Locating a prescribed maximum zone-centre phonon frequency without LO shift among crystals that contain potassium

A search was undertaken among 9 crystals that contain potassium for a maximum zone-centre phonon frequency without LO shift of 572.3 cm⁻¹, within 20.0 cm⁻¹. Candidates are treated individually, with PET-OMAD-S+D3(BJ) in UPET. The table below gives the known mean atomic mass for every candidate.

| candidate | mean atomic mass (u) |
|---|---|
| CsKNiF6 (F-43m) | 38.30 |
| CsKPdF6 (F-43m) | 43.60 |
| K2BaS2 (P-3m1) | 55.93 |
| KYCd2Cl8 (Cm) | 53.04 |
| KLaMgWO6 (F-43m) | 48.21 |
| KLaMgTeO6 (F-43m) | 42.59 |
| KLaMgMoO6 (F-43m) | 39.43 |
| CsKPtF6 (F-43m) | 53.45 |
| KAuCl4 (I4/mcm) | 62.98 |

Among crystals that contain potassium, earlier results indicate that a higher mean atomic mass mostly goes with a lower maximum zone-centre phonon frequency without LO shift. The selection of candidates is guided accordingly.

1. The first candidate is KYCd2Cl8, whose maximum zone-centre phonon frequency without LO shift comes out as 315.0 cm⁻¹.
2. The result lies below the target. Accordingly, CsKPdF6 was selected, whose mean atomic mass of 43.60 u is lower. Its calculation yielded 585.0 cm⁻¹.

This crystal meets the requirement, and the search is accordingly closed.